Using GPAW with PBE, we search for the strain along [0001] under uniaxial stress that gives ZrTiGe2 (R-3m) a uniaxial stress of -0.40 GPa, accepting any result within 0.05 GPa of this value. Runs are available at -1.6, -0.8, +0.8 and +1.6 % and at no other setting.

The first run, at +0.8 %, gives 0.30 GPa.

As the current result is too high and more stretching needs more tensile stress, the search continues on the side this indicates, with -1.6 %. That run gives -0.40 GPa.

That is close enough to the target, so the search stops at this point, having taken two runs.